Which of the crystals that contain tantalum reaches a chosen formation energy

This section searches 8 crystals that contain tantalum for a formation energy of −2.777 eV/atom, with a tolerance of 0.090 eV/atom. We compute the formation energy of one candidate after another with r2SCAN in VASP.

Earlier calculations give the mean nearest-neighbour distance of each candidate, as the following table lists.

\begin{tabular}{lrr}
\hline
candidate & structure & mean nearest-neighbour distance (Å) \\
\hline
TaTl3S4 & I-43m & 2.6102 \\
TaCd2SbAs4 & Pmm2 & 2.5621 \\
HfTa4NbSi12 & I222 & 2.5741 \\
LuTaO4 & C2/c & 1.9592 \\
Na2TaNbO6 & Pmm2 & 2.0332 \\
TaNbAs2 & Pc & 2.6159 \\
TaClF3 & cubic perovskite & 2.1919 \\
Ta2WN3 & P-6 & 2.0723 \\
\hline
\end{tabular}

For crystals that contain tantalum, previous results indicate that mean nearest-neighbour distance and formation energy mostly rise together, so that a larger mean nearest-neighbour distance points to a higher formation energy. This serves as a guide in the search.

A first calculation, for LuTaO4, returns −3.551 eV/atom. Too low a value calls for a larger mean nearest-neighbour distance. With 2.0723 Å, Ta2WN3 fits, and its calculation yields −0.901 eV/atom. Drawing a straight line through the two latest results, we expect the target at a mean nearest-neighbour distance of roughly 1.9922 Å. Na2TaNbO6, with 2.0332 Å, lies nearest among the rest. It yields −2.839 eV/atom. The result meets the target of −2.777 eV/atom, so this crystal is the one sought.